Screening films that contain gallium for a specified surface energy

Sought: one of 12 films that contain gallium with a surface energy of 0.771 J/m², within 0.050 J/m². Candidates are calculated one at a time with SevenNet-l3i5 in SevenNet 0.13.0.

Earlier calculations provide the mean nearest-neighbour distance listed below for each candidate.

\begin{tabular}{lrrr}
\hline
candidate & crystal structure & film & mean nearest-neighbour distance (Å) \\
\hline
GaNi2Bi(010) & Pmc2\_1 & 6.0 Å & 2.448 \\
GaInSbP(11-20) & P3m1 & 8.5 Å & 2.522 \\
AlGaInAs3(11-20) & P3m1 & 8.3 Å & 2.497 \\
Al2Ga2PN3(110) & Fmm2 & 4.8 Å & 1.837 \\
MnGaNi2(100) & I4/mmm & 7.5 Å & 2.502 \\
GaAlSb2(010) & Pmc2\_1 & 7.5 Å & 2.636 \\
GaAgSe2(110) & I-42d & 8.4 Å & 2.452 \\
Al2Ga3As4P(11-20) & R3m & 8.1 Å & 2.426 \\
LiGaAg2(110) & Heusler & 4.5 Å & 2.782 \\
Al5GaN6(10-10) & P31m & 14.1 Å & 1.874 \\
GaN(10-10) & wurtzite & 13.8 Å & 1.924 \\
SrAl2GaAs(11-20) & P3m1 & 6.4 Å & 2.657 \\
\hline
\end{tabular}

For films that contain gallium, earlier results link a larger mean nearest-neighbour distance to a lower surface energy in most cases. The choice follows this rule.

GaNi2Bi(010) is calculated first and gives 0.410 J/m². The value lies below the target, so Al2Ga3As4P(11-20) is chosen for its smaller mean nearest-neighbour distance, 2.426 Å. It yields 0.625 J/m². The value falls short of the target, so the next candidate has a smaller mean nearest-neighbour distance. GaN(10-10), at 1.924 Å, gives 1.528 J/m². After three runs, no crystal was found. The results so far and the guiding rule place the mean nearest-neighbour distance of the wanted crystal between 1.924 Å and 2.426 Å. None of the remaining candidates lies in this interval. The nearest value was that of Al2Ga3As4P(11-20), 0.625 J/m².